Among 8 crystals of two elements, a crystal with an electronic permittivity of 3.149, within 0.100, was sought. Candidates were calculated one after another using PBE in VASP. Earlier calculations had already given band gap for every candidate. These values are listed below.

```
candidate	structure	band gap (eV)
GeO2	Pnma	2.7
CaTe	rock salt	1.6
Li2S	antifluorite	3.4
SiO2	P4_12_12	5.5
ScF3	R-3c	6.1
NaBr	rock salt	4.1
Ga2O3	P-3m1	2.4
SrSe	rock salt	2.2
```

Candidates were picked using a trend seen in earlier results for crystals of two elements, where those with a larger band gap mostly showed a lower electronic permittivity.

The search began with CaTe, whose electronic permittivity came out as 6.588. The value was too high. The search moved to a larger band gap with SiO2 (5.5 eV), which gave 2.220. Being too low, the value called for a crystal with a smaller band gap. NaBr, at 4.1 eV, was chosen and gave 2.826. A straight line through the last two results gave about 3.4 eV for the band gap at the target. The candidate left closest to this was Li2S, at 3.4 eV, and it gave 3.888. The search ended without a match. Based on the results so far and the rule that guided the search, the wanted crystal was expected to have a band gap between 3.4 eV and 4.1 eV, but none of the untried candidates fell in that range. The closest result was that of NaBr, at 2.826.